Here is how I looked for the biaxial strain in the (110) plane that brings the density of ZrTi2CN2 (I4/mmm) to 6.017 g/cm³, within 0.030 g/cm³. All runs used PBEsol in VASP 6.6.1. Only -4.5, -3, -1.5 and 0 % are available as settings for these runs.

First I tried 0 % and got 5.960 g/cm³. With the current value too low, and given that stretching a crystal usually lowers its density, the sensible next step was -3 %. It produced 6.250 g/cm³. The target lies between the results at -3 % and 0 %, so I tried -1.5 %, which lies between them. It gave 6.102 g/cm³. Neither of the adjacent settings -1.5 % and 0 % gets within the tolerance, although 6.017 g/cm³ lies between what they give. The best of them is 0 %, with 5.960 g/cm³. By linear interpolation the target would be reached at about -0.6 %, which is not one of the available settings.

The table that follows lists the same runs again, in the order in which they were made.

```
strain (%)  density (g/cm³)
0                     5.960
-3                    6.250
-1.5                  6.102
```